To find the biaxial strain in the (0001) plane that brings the band gap of Si3Ge3N8 (R3) to 2.78 eV (within 0.03 eV), I ran a series of LDA calculations with GPAW. The choice is limited to -1.6, -0.8, 0, +0.8 and +1.6 %, so any answer has to be one of those.

The first run, at 0 %, gives 3.22 eV. Too high, but a single run doesn't show the trend. A second run at -1.6 % gives 3.38 eV. Since the value got further from the target, the next run goes the opposite way, to +0.8 %. It gives 3.02 eV. The linear estimate through the last two runs is about +2.40 %. Running the nearest setting, +1.6 %, gives 2.80 eV. That is within the tolerance, so the search stops here.

All of the runs discussed so far, in the sequence they were performed:

| strain (%) | band gap (eV) |
|---|---|
| 0 | 3.22 |
| -1.6 | 3.38 |
| 0.8 | 3.02 |
| 1.6 | 2.80 |